The target is a volume per atom of 13.22 Å³ for TaSiC2 (P3m1), within 0.04 Å³. The corresponding biaxial strain in the (0001) plane is located by a sequence of PBE calculations in GPAW. Only the settings 0, +1.5, +3 and +4.5 % are accessible to the calculations.

The search begins at 0 %, where the value is 12.47 Å³. The current value is too low. It is known that stretching a crystal usually gives it more volume. The search therefore moves to +3 %, which yields 12.99 Å³. A straight line through the last two runs reaches the target at about +4.3 %. The nearest available setting, +4.5 %, gives 13.24 Å³. The target is reached at +4.5 %, where the value is 13.24 Å³. In total, three runs were required.